Mean nearest-neighbour distance of In6GeS (P-6m2) as a function of pressure

At what pressure does the mean nearest-neighbour distance of In6GeS (P-6m2) come to 2.735 Å, within 0.002 Å? Calculations with PBE in VASP 6.6.1 answer this. The computed data cover only the settings 0, 0.5, 1, 1.5 and 2 GPa.

A first calculation at 0 GPa yields 2.756 Å. The value so far is too high. Since pressure usually brings the atoms closer together, the next run uses 0.5 GPa, which gives 2.745 Å. A straight line through the last two runs reaches the target at about 0.95 GPa, and the nearest available setting, 1 GPa, gives 2.735 Å. This is within the tolerance of the target, and the search ends.

The table below gives every run in sequence.

```
pressure (GPa)  mean nearest-neighbour distance (Å)
0                                             2.756
0.5                                           2.745
1                                             2.735
```